PET-MAD-S 1.6 calculations in UPET 0.3.1 locate the pressure that gives WGe2 (I4/mmm) a lattice parameter c of 8.1582 Å, within 0.0030 Å. We can run calculations only at 0, 1.5, 3 and 4.5 GPa.

We start at 0 GPa and obtain 8.1819 Å. The current result is too high, and pressure usually shortens the lattice parameters. The search therefore tries 3 GPa next and obtains 8.1374 Å. A straight line through the last two runs reaches the target at about 1.6 GPa. The nearest available setting is 1.5 GPa, which gives 8.1588 Å. This lies within the tolerance around the target of 8.1582 Å, so the search stops after three runs.